The question here is which share of Ga replaced by Al gives GaBN2 (R3m) a static permittivity of 10.05, within 0.04. It is answered by a series of PBEsol calculations in VASP. Calculations are available only at the settings 0, 33.3, 66.7 and 100 %.

Starting at 33.3 %, the calculation produces 10.59.

The value is above the target, and one result alone does not indicate the direction to go. A second run at 100 % gives 10.06.

Since this value is within the tolerance of the target value, no further runs are needed.